Calculations with PET-OMat-S in UPET show at which share of Ti replaced by Hf the mean nearest-neighbour distance of Ti3Nb2C2N3 (Imm2) comes to 2.2387 Å, within 0.0090 Å. The available settings are 0, 33.3, 66.7 and 100 %. No others can be used.

The search begins at 0 %, with a result of 2.1553 Å.

The search started from an extreme setting. That run gave a value that was too low. All remaining settings therefore lie on one side. The next choice was 66.7 %, which gave 2.2129 Å.

A linear estimate from the last two runs points to about 97 %. We run the closest setting, 100 %, and get 2.2558 Å.

The search ends without a match. The settings 66.7 % and 100 % are neighbours, and the target of 2.2387 Å lies between their results. Neither result is within the tolerance. The closest is 100 %, with 2.2558 Å. A straight line between the two results reaches the target at about 87 %.